This section asks one question. What biaxial strain in the (001) plane gives BaTi2PbO6 (Pmm2) a minimum direct gap of 2.317 eV, within 0.030 eV? Runs with PBE in CP2K 2026.2 settle it. All structures were first relaxed with PBEsol. The calculations here used those structures. Only the settings -3, -1.5, 0, +1.5 and +3 % are available for runs.

First, a run at 0 %. It gives 2.113 eV. The value is too low. A single run gives no direction, so we try +1.5 %. The result is 2.003 eV. The last two runs suggest, on a straight line, about -2.8 %. So the next run is at -3 %, the nearest setting. It gives 2.563 eV. By a linear estimate from the last two runs, the target lies near -1.0 %. The closest setting is -1.5 %. Its result is 2.297 eV. The value falls within the tolerance. The search took four runs in all.